At what pressure does TaNbW2 (F-43m) attain a volume per atom of 16.760 Å³, to within 0.040 Å³? Calculations with PBE in CP2K 2026.2 are used to answer this. Within this study, a crystal can be evaluated at 0, 3, 6 and 12 GPa only.

Starting at 3 GPa, one obtains 16.678 Å³.

The result up to this point is too low. Given that pressure lowers the volume per atom, the setting 0 GPa is examined next. It gives 16.880 Å³. The search ends without a setting that satisfies the tolerance. Between the neighbouring settings 0 GPa and 3 GPa the result passes the target of 16.760 Å³, but neither is close enough. The best available is 3 GPa, at 16.678 Å³. Linear interpolation places the target at about 1.8 GPa.